## Finding a crystal with a given density among crystals of two elements

Here the question is which of 11 crystals of two elements reaches a density of 11.56 g/cm³ within 0.50 g/cm³, answered by calculating one candidate at a time with EAM in LAMMPS.

The mean atomic mass is already known for every candidate and is listed below.

| candidate | mean atomic mass (u) |
|---|---|
| AlAg8 (I4/mmm) | 98.88 |
| Co3Pd (P-6m2) | 70.80 |
| Al3Cu5 (P-6m2) | 49.83 |
| ZrTi (CsCl type) | 69.55 |
| TaW (Fd-3m) | 182.39 |
| Ag2Pd7 (P-31m) | 106.74 |
| FeMo (Cmmm) | 75.90 |
| TaW (P2/m) | 182.39 |
| WMo (Ama2) | 139.90 |
| AlW7 (P2/m) | 164.23 |
| AlCu (Pmmn) | 45.26 |

Since, for crystals of two elements, a higher mean atomic mass has mostly been found together with a higher density, this trend served as a guide for the choice. The first candidate is AlCu, with a calculated density of 5.72 g/cm³. Since the value is below the target, the next choice is Ag2Pd7, whose mean atomic mass is higher at 106.74 u. The result is 11.71 g/cm³. This matches 11.56 g/cm³ within the tolerance, and the search ends with this crystal.